The task: find the biaxial strain in the (0001) plane at which GaIn3Se3S (P3m1) has a volume per atom of 25.31 Å³, give or take 0.09 Å³. Each trial is an LDA calculation run in SIESTA. For this exercise, a calculation can be done at -3, -1.5, 0, +1.5 and +3 %, but not in between or beyond these values.

The first run, at 0 %, gives 26.33 Å³. The current value is too high, and stretching a crystal usually gives it more volume. Both together point to -1.5 % as the next setting. Running it gives 25.86 Å³.

Using a linear estimate through the last two points gives about -3.3 %. The nearest setting is -3 %, and there the value is 25.37 Å³. That is close enough to the target of 25.31 Å³, and we can stop.